# Screening crystals of space group P6_422 by band gap

Calculations with GPAW, using HSE06@PBE, are performed candidate by candidate in order to find which of 8 crystals of space group P6_422 has a band gap of 0.84 eV, within 0.20 eV. The calculations start from structures that had been relaxed with PBE. The table below gives the mean atomic mass of each candidate, which is known in advance.

```json
[
  {"candidate": "GeO2", "mean atomic mass (u)": 34.9},
  {"candidate": "ZnS", "mean atomic mass (u)": 48.7},
  {"candidate": "ZnTe", "mean atomic mass (u)": 96.5},
  {"candidate": "HfO2", "mean atomic mass (u)": 70.2},
  {"candidate": "ZnSe", "mean atomic mass (u)": 72.2},
  {"candidate": "MgTe", "mean atomic mass (u)": 76.0},
  {"candidate": "SiO2", "mean atomic mass (u)": 20.0},
  {"candidate": "ZnO", "mean atomic mass (u)": 40.7}
]
```

In earlier results for crystals of space group P6_422, the mean atomic masses and band gaps have mostly moved in opposite directions, a higher mean atomic mass usually meaning a smaller band gap. The selection follows this pattern.

The calculation for MgTe, the first candidate, yields 2.40 eV. Being too high, the result points towards a higher mean atomic mass. The choice falls on ZnTe (96.5 u), which gives 0.98 eV. This is the crystal that was sought, and the search ends after two runs.